The aim of this part is to find the pressure at which the band gap of Ga4InP5 (R3m) reaches 0.937 eV, to within 0.006 eV, using PBE calculations in CP2K 2026.2. Only the settings 0, 0.5, 1 and 1.5 GPa were available for the runs.

Starting at 0 GPa, the calculation returns 0.858 eV. A value below the target was obtained in the first run, which used a setting at one end of the range. The search is therefore continued on the one remaining side, with 0.5 GPa. The result is 0.899 eV.

A linear estimate from the last two runs puts the target near 0.96 GPa, so I chose the nearest available setting, 1 GPa, where the result is 0.939 eV. Since this result lies within the tolerance, the search was complete after three runs.